We want the change in volume per atom of Ga6InAs7 (R3m) to be -9.59 %, within 0.30 %, and vary the pressure to get there. The calculations use MACE-MPA-0 in MACE. Possible runs are restricted to the settings 2, 4, 6 and 8 GPa.

Starting at 6 GPa, the value comes out as -7.73 %. The value is above the target. With a single point the direction is not yet known, so we try 8 GPa next and get -9.69 %. Since this lies within the tolerance, the setting is accepted and the search ends. Exactly -9.59 % would correspond to about 7.90 GPa, interpolated between the runs.